## TiSi2 (Fddd): solving for the pressure at a given lattice parameter b

Target: a lattice parameter b of 8.063 Å for TiSi2 (Fddd), give or take 0.006 Å. The setting to find is the pressure. Calculations are done with PBEsol in the unnamed code. The available settings are 0, 2, 4 and 6 GPa. There are no runs at any other setting.

The first calculation, at 0 GPa, yields 8.177 Å. The value so far is too high. Since pressure usually shortens the lattice parameters, the next setting to try is 2 GPa, on the side that this points to. It gives 8.137 Å. A linear estimate from the last two runs gives about 5.7 GPa. The closest available setting is 6 GPa, and it gives 8.060 Å. This lies within the tolerance of the target, and the search is done.

Here are all the runs from above, in the order they were done.

| pressure (GPa) | b (Å) |
|---|---|
| 0 | 8.177 |
| 2 | 8.137 |
| 6 | 8.060 |